## Finding the biaxial strain in the (0001) plane at which YSc3Al3N7 (R3m) reaches a target volume per atom

To find the biaxial strain in the (0001) plane that gives YSc3Al3N7 (R3m) a volume per atom of 10.872 Å³ (within 0.030 Å³), I ran a series of PET-MAD-S 1.6 calculations in UPET. Runs can be set up at 0, +1.2, +2.4 and +3.6 %, but not at any setting other than these.

I started at 0 %, which gives 10.430 Å³. The value so far is too low. Since stretching a crystal usually gives it more volume, the next setting to try is +1.2 %, which gives 10.643 Å³. The linear estimate from the last two runs is about +2.5 %. The nearest setting I can use is +2.4 %, and it gives 10.857 Å³. That is within tolerance of the target, so the search stops here.

The full list of runs, in the order they were carried out, is below.

```json
[
  {"strain (%)": 0, "volume per atom (Å³)": 10.430},
  {"strain (%)": 1.2, "volume per atom (Å³)": 10.643},
  {"strain (%)": 2.4, "volume per atom (Å³)": 10.857}
]
```